Using LAMMPS and rigid-ion Morse, we sought the strain along [11-20] under uniaxial stress at which the mean nearest-neighbour distance of Ba2Zr2Ti3O12 (R-3) comes to 1.9887 Å, with a tolerance of 0.0010 Å. The possible settings are 0, +1.5, +3 and +4.5 %, and no others.

A first calculation at 0 % yields 2.0148 Å.

Since the first run was already at an end of the range and came out too high, all remaining settings lie on one side. +1.5 % is next and gives 2.0130 Å.

Continuing in the same direction to +3 % gives 2.0022 Å, since the last step was not enough.

From a straight line through the last two runs, the estimate is +4.9 %. The run at +4.5 %, nearest to it, gives 1.9882 Å.

The result is within tolerance, which ends the search after four runs.